This study searches for the share of Mg replaced by Zn that brings the lattice parameter a of MgCN2 (R-3m) to 3.229 Å, to within 0.002 Å, using PET-MAD-S 1.6 calculations in UPET. Only the settings 0, 33.3, 66.7 and 100 % were available for the runs.

The first run, at 0 %, gives 3.265 Å. The opening run sat at one end of the available settings, and the value it produced was too high. The remaining candidates all lie on one side, so 33.3 % comes next. Its result is 3.252 Å. From the last two runs, a linear estimate puts the target at about 92 %. The closest setting available is 100 %, and there the result is 3.228 Å. The value of 3.228 Å at 100 % satisfies the target of 3.229 Å, and the search is complete after three runs.